Search over share of Ga replaced by Al for a chosen formation energy in Ga6Sb3As2P (Pm)

At which share of Ga replaced by Al does the formation energy of Ga6Sb3As2P (Pm) come to -0.2335 eV/atom, within 0.0020 eV/atom? Calculations with PBE in Quantum ESPRESSO are used to answer this. Calculations are available only at the following settings: 0, 16.7, 66.7, 83.3 and 100 %.

At 66.7 %, the first run yields -0.2837 eV/atom. Too low so far. To find out which way to move, a second run is made at 100 %, and it yields -0.3202 eV/atom. On a straight line through the two latest runs, the target falls at about 21 %. At 16.7 %, the nearest setting, the value is -0.2387 eV/atom. That moved towards the target without reaching it, so the search goes further, to 0 %, which gives -0.2329 eV/atom. The result agrees with the target of -0.2335 eV/atom within the tolerance, so the search stops here.